For Ge3SnO8 (Cmmm), we search for the strain along [010] under uniaxial stress that gives a transverse strain of 0.11 %, within 0.02 %, using PET-OMat-S as implemented in UPET 0.3.1. We compute this quantity only at -2.4, -1.2, +1.2 and +2.4 %.

Starting at +2.4 %, we obtain a value of -0.15 %. Because a crystal that is stretched in one direction usually shrinks across it and the present value is too low, we choose -1.2 % as the next setting. It gives 0.10 %. This result lies within the tolerance, and the search ends.